Among 9 films with (010) faces, the aim is an ionisation energy of 9.09 eV (tolerance 0.20 eV). Candidates are calculated one by one using HSE06 in Quantum ESPRESSO. Before the calculations, each crystal structure was relaxed with r2SCAN.

Below, each candidate is given with its band gap from prior calculations.

```
candidate	crystal structure	film	band gap (eV)
La3SiI5(010)	P-1	8.7 Å	1.0
TiSiO4(010)	Cmmm	12.6 Å	2.6
NaHS(010)	P2_1/m	9.0 Å	4.2
YScO3(010)	P2_1/m	3.7 Å	4.7
Sr2PdO3(010)	Immm	6.0 Å	0.5
CaC2(010)	C2/c	8.2 Å	3.4
Sr3P4(010)	Fdd2	4.3 Å	2.0
CsCN(010)	Amm2	11.5 Å	6.0
TiO2(010)	Pbca	9.2 Å	4.1
```

For films with (010) faces, a higher ionisation energy has mostly been found together with a larger band gap, and the selection relies on this.

The first candidate is TiSiO4(010), with an ionisation energy of 8.77 eV.

Since the value lies below the target, we choose TiO2(010), a crystal with a larger band gap (4.1 eV). It returns 9.03 eV.

This is the crystal sought, and the search ends after two runs.